For MgZn6O7 (R3m), the biaxial strain in the (0001) plane is sought at which the mean nearest-neighbour distance equals 1.9683 Å within 0.0007 Å. The search uses rigid-ion Morse as implemented in LAMMPS 22 Jul 2025. It should be borne in mind that the workflow permits runs at 0, +1, +2 and +3 % alone.

Run one is made at 0 % and gives 1.9640 Å. It is known that stretching a crystal usually moves its atoms apart. With the present value too low, the search therefore moves to +2 %, which returns 1.9731 Å. Fitting a straight line to the last two results puts the target at roughly +0.9 %. The closest setting that can be used is +1 %, and it gives 1.9688 Å. With this the target of 1.9683 Å is met to within tolerance, and no further runs are needed.

All runs discussed in this section are collected in the table below, in chronological order.

| strain (%) | mean nearest-neighbour distance (Å) |
|---|---|
| 0 | 1.9640 |
| 2 | 1.9731 |
| 1 | 1.9688 |